Using MACE with MACE-MPA-0, candidates among 14 crystals that contain yttrium are calculated one by one until one has a volume per atom of 27.9 Å³, within 0.7 Å³.

For each candidate the table gives the mean atomic mass, which is known beforehand.

| candidate | mean atomic mass (u) |
|---|---|
| Gd2YO2 (I4/mmm) | 87.1 |
| Y2SbTe2S (P-3m1) | 97.8 |
| YSn2 (cubic Laves) | 108.8 |
| YSc2GaN4 (C2/m) | 38.1 |
| YGa2In3N6 (P3m1) | 54.7 |
| YScAl2O6 (P2_1/c) | 28.4 |
| Lu3Y3Ta2O14 (C2) | 62.6 |
| Y2ScTaO7 (Cmmm) | 46.9 |
| BaY2HfO6 (R32) | 59.0 |
| LaYGa2O6 (P4/mmm) | 46.3 |
| YAl3N4 (R-3m) | 28.2 |
| YHO2 (P2_1/m) | 30.5 |
| Y6AlGaN8 (P3m1) | 46.4 |
| Y2ScInN4 (Cm) | 49.2 |

Earlier results for crystals that contain yttrium show that those with a higher mean atomic mass mostly have a larger volume per atom. This guides the choice. First candidate: YScAl2O6, with a volume per atom of 11.5 Å³. To bring the value up, Gd2YO2 is chosen (mean atomic mass 87.1 u, higher). Result: 25.7 Å³. Linear estimate: target at a mean atomic mass near 96.2 u. Of the remaining candidates, Y2SbTe2S at 97.8 u comes closest. Result: 27.7 Å³. Close enough to 27.9 Å³, so this crystal is the answer. Stopped after three runs.